## Adjustment of biaxial strain in the (11-20) plane to reach a prescribed maximum zone-centre phonon frequency without LO shift for AlCuSeS (R3m)

The biaxial strain in the (11-20) plane at which the maximum zone-centre phonon frequency without LO shift of AlCuSeS (R3m) reaches 531 cm⁻¹ within 1 cm⁻¹ is sought. It is determined by PET-MAD-S 1.6 calculations with UPET. The settings available for runs are limited to -2.25, -1.5, -0.75 and 0 %.

The calculation at 0 % yields 520 cm⁻¹. The opening run at the outermost setting gave too low a value. The search was accordingly continued on the only side left, with -1.5 %, for which 531 cm⁻¹ was obtained. With 531 cm⁻¹ at -1.5 %, the 531 cm⁻¹ target is reached after two runs.